The volume per atom of Nb3V3As2 (R32) should come to 15.47 Å³, within 0.01 Å³. The strain along [11-20] under uniaxial stress that achieves this is sought with SevenNet-l3i5 in SevenNet 0.13.0. At -0.8, 0, +0.8 and +1.6 % a run is possible, and at no other setting.

The first run, at 0 %, gives 15.43 Å³.

The value so far is too low. Since stretching a crystal usually gives it more volume, the next setting is +0.8 %. It gives 15.47 Å³. Close enough to 15.47 Å³. The search stops after two runs.